### GeSn (wurtzite) with the pressure varied to match a required lattice parameter c

The exercise asked at which pressure the lattice parameter c of GeSn (wurtzite) reached 7.0318 Å, within 0.0030 Å. Calculations with PBEsol in the unnamed code were used to answer it. Runs could be carried out only at 0, 0.5, 1 and 1.5 GPa, so the search was restricted to these settings.

A first run was made at 1 GPa. It gave 7.0507 Å.

The result so far was too high. Since pressure usually shortens the lattice parameters, the next run used 1.5 GPa, which gave 7.0316 Å. This met the target: at 1.5 GPa the result was 7.0316 Å.